This workflow searches for the pressure that brings the mean nearest-neighbour distance of AlIn2Sb2As (Imm2) to 2.62 Å (tolerance 0.01 Å). Each run is an r2SCAN calculation in VASP. The workflow supports runs at the following settings only: 0, 1.5, 3 and 4.5 GPa.

Starting at 1.5 GPa gives a value of 2.60 Å.

Because pressure usually brings the atoms closer together and the current value is too low, the workflow selects 0 GPa as the next setting. It returns 2.62 Å. This meets the target of 2.62 Å within the tolerance, which concludes the search.